The task was to find the thickness of a film with (0001) faces that brought the electron affinity of MgNiO3 (R-3) to 6.32 eV, within 0.06 eV. Calculations were done with r2SCAN+rVV10 in the unnamed code. The available runs covered 4.5, 9, 13.5 and 18 Å and no other settings.

Starting at 18 Å, we obtained 6.53 eV.

Because the first run, at an extreme setting, already gave a value that was too high, the search could only move in one direction. 9 Å came next and gave 6.35 eV.

This was within the tolerance, and the search ended after two runs.